# A search among crystals that contain magnesium for a given volume per atom

Among 14 crystals that contain magnesium, one with a volume per atom of 18.2 Å³, within 0.9 Å³, is sought. Calculations with LDA in GPAW 26.7.0 are run one candidate at a time.

The following table lists the candidates with their mean atomic mass, known beforehand.

| candidate | structure | mean atomic mass (u) |
|---|---|---|
| MgCdSn2P4 | I-4 | 62.25 |
| BaMg2Bi2 | P-3m1 | 120.78 |
| Mg3ZnO4 | Pm-3m | 25.29 |
| LiMgAs | half-Heusler | 35.39 |
| Mg3ZnO4 | P4/mmm | 25.29 |
| LiMgP | half-Heusler | 20.74 |
| MgAuSn | half-Heusler | 113.33 |
| Mg2SeS | R-3m | 39.91 |
| MgAgSn | half-Heusler | 83.63 |
| CsNaMgSe2 | P-4m2 | 67.63 |
| Mg2PbSbBr3 | P4/mmm | 88.18 |
| MgAgSb | half-Heusler | 84.64 |
| MgZn2SeS2 | I-4m2 | 49.69 |
| Mg2TaAlO6 | P4/mmm | 35.25 |

We choose candidates using a trend in earlier results for crystals that contain magnesium. In these, the volume per atom is mostly larger when the mean atomic mass is higher.

The search begins with MgZn2SeS2. Its volume per atom is 20.6 Å³. This is too high, so the next candidate has a lower mean atomic mass: Mg2SeS, with 39.91 u. It gives 18.2 Å³. This crystal is the one we looked for. The search ends here.